The question is which of 11 crystals of space group F-43m reaches a band gap of 1.4 eV, to within 0.2 eV. Each candidate is calculated in turn using SCAN in VASP 6.6.1. Before these calculations, the structures were relaxed with a different method, PBEsol. The mean atomic mass is already known for each candidate and is listed in the table below.

| candidate | mean atomic mass (u) |
|---|---|
| LiAlAuPb | 109.52 |
| MgZnAl4S8 | 32.44 |
| TiAgPdSi | 72.56 |
| Zr5SiN8 | 42.59 |
| MgZnAl4O8 | 23.26 |
| Hf5SiN8 | 73.76 |
| MgZnAl4Se8 | 59.24 |
| TaCo4Mo | 85.44 |
| MgZnAl4Te8 | 87.03 |
| SrCaZrHfO6 | 49.34 |
| SrZrHfPbO6 | 66.05 |

The choice was guided by earlier results for crystals of space group F-43m, among which those with a higher mean atomic mass mostly have a smaller band gap.

1. The first candidate is MgZnAl4S8, and its band gap comes out as 3.0 eV.
2. Because this is too high, we move to a higher mean atomic mass and calculate MgZnAl4Se8, whose mean atomic mass is 59.24 u. This gives 2.1 eV.
3. From a straight line through the last two results, the target should lie at a mean atomic mass of about 80.08 u. TaCo4Mo, at 85.44 u, is the nearest of those left and gives 0.0 eV.
4. A straight line through the last two results suggests a mean atomic mass near 67.97 u. Of those remaining, SrZrHfPbO6 (66.05 u) is closest, and it gives 3.4 eV.
5. A straight line through the last two results puts the target at a mean atomic mass of about 77.46 u. Of the remaining candidates, Hf5SiN8 comes nearest (73.76 u), and it gives 1.4 eV.

The search stopped here, since this crystal gives the required value within the tolerance.